Finding the biaxial strain in the (110) plane that gives CuPN2 (I-42d) a target density

At which biaxial strain in the (110) plane does the density of CuPN2 (I-42d) reach 5.542 g/cm³, within 0.008 g/cm³? I answer this with LDA calculations in CP2K 2026.2. The available settings are -2.4, -1.6, -0.8 and 0 %, and I have no runs between them.

Starting at 0 %, I get 5.488 g/cm³. The last result was too low. Since stretching a crystal usually lowers its density, the target lies toward -1.6 %, and that run gave 5.597 g/cm³.

A linear estimate gives about -0.79 %. The nearest setting to that is -0.8 %, where the result is 5.543 g/cm³. It meets the target of 5.542 g/cm³ within the tolerance, so I made no further runs.